Adjusting strain along [100] under uniaxial stress to reach a specified minimum direct gap in SnSiO4 (P2_1/c)

For SnSiO4 (P2_1/c), the strain along [100] under uniaxial stress is varied until the minimum direct gap comes to 1.991 eV, within 0.010 eV. The calculations use PBEsol in VASP 6.6.1. The available settings are -1, 0, +1 and +2 %, and runs at any other setting are not possible.

At 0 %, the result is 2.067 eV. The value is too high, and a single point gives no direction. A second run at +1 % gives 2.013 eV. The direction was right, but the step was too short. Continuing to +2 % gives 1.960 eV. +1 % and +2 % are adjacent and their results straddle 1.991 eV. Neither is close enough. +1 % gives the smaller deviation, with 2.013 eV. On a straight line, 1.991 eV would be reached at about +1.4 %.